A volume per atom of 21.41 Å³, within 0.03 Å³, is targeted for SiGe (P-6m2) by varying the pressure. All runs were made in VASP 6.6.1 with PBE. Runs can only be performed at the following settings: 0, 0.5, 1, 1.5 and 2 GPa.

The first run, at 0 GPa, gives 21.96 Å³. The value so far is too high. Since pressure lowers the volume per atom, the next run uses 0.5 GPa, which gives 21.82 Å³. From a straight line through the two most recent results, the target should be met near 1.96 GPa. The run was made at 2 GPa, the nearest possible setting, giving 21.41 Å³. This falls within the tolerance, so the search is complete after three runs.

For reference, the complete set of runs is given below, in the order in which they were performed.

```
pressure (GPa),volume per atom (Å³)
0,21.96
0.5,21.82
2,21.41
```